This page tracks a search for the biaxial strain in the (0001) plane that brings the strain normal to the plane of AlBN2 (R3m) to 0.46 % within 0.06 %, with each run done in VASP 6.6.1 at the PBEsol level. Only the settings -2, -1, +1 and +2 % are available for runs, so the search is limited to these.

At -2 %, the first calculation yields 0.60 %. Our current value is too high. Physics points the way here: a crystal that is stretched in a plane usually gets thinner across it. Following that, we moved to +1 % and obtained -0.30 %.

Since the results at -2 % and +1 % bracket the target, we try -1 %, which lies between them, and get 0.30 %. Between the neighbouring settings -2 % and -1 % the result passes the target of 0.46 %, yet neither of them lands within the tolerance. The closest we can get is -2 %, which gives 0.60 %. A linear estimate between the two places the target at about -1.5 %.